Here the question is at what pressure the density of ZnPbSe2 (R3m) comes to 6.57 g/cm³ within 0.03 g/cm³, and it is answered by PBEsol calculations run in VASP. Runs are restricted to 0, 1.5, 3 and 4.5 GPa.

A value of 6.75 g/cm³ is obtained in the first run, at 4.5 GPa. The value obtained so far is too high. Since pressure raises the density, the next run uses 1.5 GPa, which gives 6.36 g/cm³. A linear estimate from the last two points puts the target near 3.1 GPa, so the next run is at 3 GPa, the closest available setting. It yields 6.56 g/cm³. The result meets the target of 6.57 g/cm³ within the tolerance, which ends the search.